I am searching for the pressure that brings the density of Li3Sb (Fm-3m) to 4.14 g/cm³, within 0.04 g/cm³. Each run is a PET-MAD-S 1.6 calculation in UPET. My runs have to be done at one of 0, 3, 6 and 9 GPa.

The first run, at 0 GPa, gives 3.39 g/cm³.
So far the result is too low. I know that pressure raises the density, so the next setting to try was 3 GPa. It gave 3.69 g/cm³.
Closer, but not there yet. Going further in the same direction, 6 GPa gives 3.92 g/cm³.
The last two runs, joined by a straight line, point to about 8.9 GPa. The closest I can take is 9 GPa, which gives 4.12 g/cm³.
This is within tolerance, so the search ends after four runs.